**Search for a target Young's modulus among crystals of space group Pm-3m**

Calculations with PET-OMat-S in UPET 0.3.1 are used to find which of 14 crystals of space group Pm-3m has a Young's modulus of 43.63 GPa to within 10.00 GPa, treating one candidate at a time.

Earlier calculations provide the mean nearest-neighbour distance for every candidate. These values are given in the following table.

| candidate | mean nearest-neighbour distance (Å) |
|---|---|
| Hg3PbS4 | 2.84 |
| Hf3NbC4 | 2.30 |
| TaNb3B4 | 2.31 |
| La4Bi3Sb | 3.32 |
| MgPb3Se4 | 3.05 |
| Al4Sb3As | 2.83 |
| Ag3SbTe4 | 2.99 |
| ZnIr3N | 2.21 |
| ZrRu3C | 2.21 |
| CoNi3Si8 | 2.32 |
| Re3SnC | 2.25 |
| S | 2.58 |
| Sc4As3P | 2.72 |
| Fe4C | 2.04 |

The choice of the next candidate is guided by earlier results for crystals of space group Pm-3m, in which a larger mean nearest-neighbour distance is mostly accompanied by a lower Young's modulus.

The first candidate is Re3SnC, with a calculated Young's modulus of 185.70 GPa. Since the value exceeds the target, the next candidate should have a larger mean nearest-neighbour distance. The calculation for Sc4As3P, whose mean nearest-neighbour distance is 2.72 Å, gives 131.12 GPa. As the value is too high, a candidate with a larger mean nearest-neighbour distance is selected, namely Ag3SbTe4, with 2.99 Å. Its result is 41.19 GPa. The calculation for Ag3SbTe4 gives 41.19 GPa, which meets the target of 43.63 GPa. In total, three runs were required.